# Finding the wanted shear modulus among crystals that contain nitrogen

Goal: among 10 crystals that contain nitrogen, one with a shear modulus of 18.26 GPa, within 3.00 GPa. The shear modulus is calculated per candidate with MACE-MPA-0 in MACE.

The table below lists the volume per atom of each candidate from earlier calculations.

| candidate | structure | volume per atom (Å³) |
|---|---|---|
| AlGa3Sb2N2 | Cm | 19.07 |
| Al3Ga3In2N8 | P-4 | 12.21 |
| LuSc2N3 | P-3m1 | 12.15 |
| Mg2GeSnN4 | Pc | 13.30 |
| Hf3NbN4 | P4/mmm | 11.53 |
| ZrHf5N6 | C2/m | 11.75 |
| Ta2WN3 | R32 | 10.49 |
| SiGe3Sn2N8 | C2/m | 10.98 |
| YScAlN3 | P2/m | 11.61 |
| Sc4AlIn3N8 | Pm | 11.69 |

Earlier results for crystals that contain nitrogen show that those with a larger volume per atom mostly have a lower shear modulus. This guides the choice of the next candidate.

The search begins with ZrHf5N6, which gives 128.67 GPa. The result exceeds the target. We pick a crystal with a larger volume per atom, AlGa3Sb2N2 at 19.07 Å³, and obtain 16.61 GPa. With this result the target of 18.26 GPa is met, and the search among the crystals is complete.